**A search of crystals of four elements for a specified maximum zone-centre phonon frequency without LO shift**

Which of 16 crystals of four elements has a maximum zone-centre phonon frequency without LO shift of 132 cm⁻¹, within 30 cm⁻¹? We calculated the maximum zone-centre phonon frequency without LO shift with PET-OMat-S in UPET, one candidate at a time.

The known values of the mean atomic mass for the candidates are given in the following table.

| candidate | structure | mean atomic mass (u) |
|---|---|---|
| TiTaNbCo9 | Amm2 | 71.01 |
| MgSc2V2Cd | Cmmm | 54.75 |
| Mg3HgSe2S2 | Cmm2 | 61.95 |
| BeCd2PbSe4 | Pmm2 | 94.61 |
| CoRhBiAs | P3m1 | 111.44 |
| TiTaSiGe | Pmn2_1 | 82.38 |
| Mg4TiSiO8 | P3m1 | 21.51 |
| CdPbTeSe | R3m | 131.55 |
| Hf2VCN2 | P3m1 | 74.66 |
| HfTiTaAl9 | Fmm2 | 54.18 |
| Ti2Al3NiRu4 | P4mm | 63.97 |
| ZrHf2CN2 | I4/mmm | 81.37 |
| MnFe2CoNi8 | P4/mmm | 57.93 |
| FeNiPtW | P4mm | 123.36 |
| Hf2SiSnO8 | I-4m2 | 52.65 |
| MgHgTeSe | P3m1 | 107.87 |

Earlier results establish a tendency within crystals of four elements: those with a higher mean atomic mass mostly have a lower maximum zone-centre phonon frequency without LO shift. The candidates were chosen with this in mind.

1. For MnFe2CoNi8, the first candidate, the calculation yields 281 cm⁻¹.
2. The value lies above the target. The next candidate, Hf2VCN2, has a higher mean atomic mass of 74.66 u and gives 640 cm⁻¹.
3. The result for Hf2VCN2 runs counter to the rule of thumb, and the mean atomic mass therefore cannot be the only consideration. With the value above the target, the search moved to CdPbTeSe, a crystal with a higher mean atomic mass (131.55 u), which gives 127 cm⁻¹.

This crystal thus satisfies the target of 132 cm⁻¹ within the tolerance and is the one sought.